Biaxial strain in the (001) plane required for a target volume per atom in Sr2RuO4 (I4/mmm)

To find the biaxial strain in the (001) plane giving Sr2RuO4 (I4/mmm) a volume per atom of 14.031 Å³ (tolerance 0.030 Å³), a series of PBE calculations was run in Quantum ESPRESSO. Runs are limited to -1.6, -0.8, 0, +0.8 and +1.6 %.

At 0 %, the calculated value is 13.868 Å³. So far the value is too low. It is known that stretching a crystal usually gives it more volume. The next setting is therefore +1.6 %, which gives 14.144 Å³. A linear estimate from the last two points puts the target near +0.94 %. The run at +0.8 %, the closest available setting, gives 14.010 Å³. This is within the tolerance, and the search ends.